## Step by step: matching a target band gap among crystals of three elements

Our goal is a crystal with a band gap of 1.19 eV, within 0.20 eV, chosen from 13 crystals of three elements. The calculations use PBE0 in VASP, and we run them for one candidate at a time. The atomic positions and cell shapes come from an earlier relaxation with PBEsol. We already know the mean atomic mass of every candidate. It is shown in the table below.

| candidate | structure | mean atomic mass (u) |
|---|---|---|
| ScGaN2 | P2/m | 36 |
| SrTiO3 | cubic perovskite | 37 |
| Ba4GeBr4 | P-43m | 105 |
| Mg3SbAs | Pmm2 | 54 |
| InBO3 | R-3c | 35 |
| InBN2 | P3m1 | 38 |
| Cs4NCl | P-43m | 97 |
| Sc3InN4 | P4/mmm | 38 |
| Ge2N2O | Cmc2_1 | 38 |
| Ga3Sb2As | I-4m2 | 88 |
| Zr3PbO8 | Cmmm | 51 |
| TiGeO3 | cubic perovskite | 34 |
| LaNbO4 | P-4m2 | 49 |

Among crystals of three elements, a higher mean atomic mass mostly goes together with a smaller band gap, as earlier results show. This gives us a useful hint for choosing the next candidate.

1. Our first choice is Sc3InN4, and the calculation gives 2.04 eV.
2. The result is above the target. Moving to a higher mean atomic mass leads to Zr3PbO8, whose mean atomic mass is 51 u. The calculation gives 3.70 eV.
3. This is further from the target than before, which the rule of thumb did not predict for Zr3PbO8. Clearly, other things besides the mean atomic mass play a part. We keep searching. Since the value exceeds the target, the next candidate should have a higher mean atomic mass. The calculation for Ga3Sb2As, whose mean atomic mass is 88 u, gives 1.29 eV.

Because this result is within the tolerance, this crystal is the one we were looking for.